Which of the crystals of three elements has the required density

We seek, among 9 crystals of three elements, a crystal whose density is 5.4 g/cm³ to within 0.1 g/cm³. Each candidate is calculated in turn using CHGNet 0.3.0+D3(BJ) in the chgnet package. Each candidate's mean atomic mass, known in advance, is given below.

| candidate | mean atomic mass (u) |
|---|---|
| ScAl3O6 (Cm) | 22.2 |
| Cd2TeS (P-4m2) | 96.1 |
| Ga3AlN4 (Pm-3m) | 36.5 |
| Cd2SnO4 (Pbam) | 58.2 |
| Co2SiGe (P2_1) | 54.6 |
| Sc2Ge2O7 (C2/m) | 31.6 |
| AlB3N4 (Pmm2) | 14.4 |
| BiTeBr (Pnma) | 138.8 |
| BiSbTe3 (R3m) | 142.7 |

The choice is guided by a trend seen in earlier results for crystals of three elements: a higher mean atomic mass mostly comes with a higher density. The first candidate is BiSbTe3. Its density comes out as 7.3 g/cm³. The result exceeds the target. We therefore choose Cd2TeS, whose mean atomic mass is lower (96.1 u), and obtain 5.4 g/cm³. This is the required crystal. The search took two runs.